We want to find the biaxial strain in the (10-10) plane at which AlInO3 (R32) has a density of 5.909 g/cm³, to within 0.010 g/cm³. The calculations are done with PET-MAD-S 1.6 in UPET 0.3.1. Each run must use one of the settings -2, -1, 0, +1 and +2 %. Other settings are not available.

At +2 %, the first calculation gives 5.839 g/cm³.

Known from physics: stretching a crystal usually lowers its density. With the current value too low, the search moves to +1 % and obtains 5.911 g/cm³.

With this, the target of 5.909 g/cm³ is met within the tolerance, and the search stops.